For LaVO4 (I4_1/amd) we search for the pressure that gives a mean nearest-neighbour distance of 1.824 Å within 0.001 Å. Each run is a PBEsol calculation in the unnamed code. Runs are possible only at 0, 1.5, 3 and 4.5 GPa.

A first calculation at 0 GPa yields 1.835 Å. Our last value was too high, and since pressure usually brings the atoms closer together, we know where to look next. The run at 3 GPa gives 1.825 Å. This is close enough to the target of 1.824 Å, and the search stops after two runs.